# Matching a prescribed maximum atomic spin moment within crystals that contain vanadium

Calculations with PBE+D3(BJ) in GPAW, carried out for one candidate at a time, are used to find which of 11 crystals that contain vanadium has a maximum atomic spin moment of 0.92 μB within 0.03 μB. Each candidate's mean nearest-neighbour distance has been determined in earlier calculations. The values are as follows.

| candidate | structure | mean nearest-neighbour distance (Å) |
|---|---|---|
| V2ReWS8 | P-6m2 | 2.37 |
| VW3Te4S4 | P3m1 | 2.50 |
| NbVSe4 | P-6m2 | 2.54 |
| NbVSe4 | P2/m | 2.52 |
| VWO4 | P-6m2 | 2.00 |
| VSn3Se4S4 | P-3m1 | 2.59 |
| VW3Se4S4 | P-6m2 | 2.46 |
| VSn2Te3SeS2 | P3m1 | 2.68 |
| HfVSe4 | P2/m | 2.55 |
| ZrVSe2S2 | P-3m1 | 2.53 |
| VMo3S8 | P-6m2 | 2.39 |

The choice of candidates rests on a trend seen in earlier results for crystals that contain vanadium, where a larger mean nearest-neighbour distance mostly comes with a larger maximum atomic spin moment.

The initial calculation, for V2ReWS8, yields 0.47 μB. As the result falls short of the target, the next candidate has a larger mean nearest-neighbour distance. This is VSn3Se4S4, at 2.59 Å, which gives 1.29 μB. The last two results, taken on a straight line, point to a mean nearest-neighbour distance of about 2.49 Å. The closest remaining crystal, VW3Te4S4 with 2.50 Å, gives 0.63 μB. By a linear estimate, the target corresponds to a mean nearest-neighbour distance of about 2.54 Å. NbVSe4 (P-6m2), whose mean nearest-neighbour distance of 2.54 Å is nearest among the remaining candidates, yields 0.90 μB. This crystal thus meets the target of 0.92 μB within the tolerance and ends the search after four runs.